### Finding the share of Na replaced by Li that gives Na2O (antifluorite) a chosen band gap

At which share of Na replaced by Li does the band gap of Na2O (antifluorite) reach 2.3 eV, within 0.2 eV? Calculations with PBEsol in VASP 6.6.1 answer this. Calculations are available only at the following settings: 0, 25, 50, 87.5 and 100 %.

The first run, at 87.5 %, gives 4.5 eV. This lies above the target. To learn which way the value moves, we add a run at 25 %, and it gives 2.4 eV. At 25 % we obtain 2.4 eV, which meets the target. In total the search needed two runs.